# Pressure needed for the target lattice parameter c of AlB7N8 (Imm2)

Goal: the pressure at which the lattice parameter c of AlB7N8 (Imm2) reaches 4.5237 Å, within 0.0010 Å. Calculations with PBE+D3(BJ) in VASP answer this. Only the settings 0, 2, 4 and 8 GPa are available for runs.

Run 1 at 0 GPa gives 4.5316 Å. So far the result is too high, and pressure usually shortens the lattice parameters. The search therefore moves to 2 GPa, giving 4.5238 Å. That lies within tolerance of the target of 4.5237 Å. The search ends after two runs.